Question: at which share of Ge replaced by C does the lattice parameter c of SiGe (Pm) reach 8.087 Å, within 0.030 Å? The answer is obtained from PBE calculations in VASP. Calculations are available only at 0, 33.3, 66.7, 83.3 and 100 %.

Run 1: 66.7 %, result 8.398 Å.

The value exceeds the target. One run does not show which way to go, so the next is at 0 %, giving 9.697 Å.

The straight line through the previous two results meets the target at roughly 83 %, so the next run is at 83.3 %, the closest setting available. It gives 8.157 Å.

The last step went in the right direction but not far enough. The next run, at 100 %, gives 7.984 Å.

No available setting reaches 8.087 Å within the tolerance. The two results that enclose it come from the neighbouring settings 83.3 % and 100 %. 83.3 % is the closer one, with 8.157 Å. Linear interpolation places the target at about 90 %.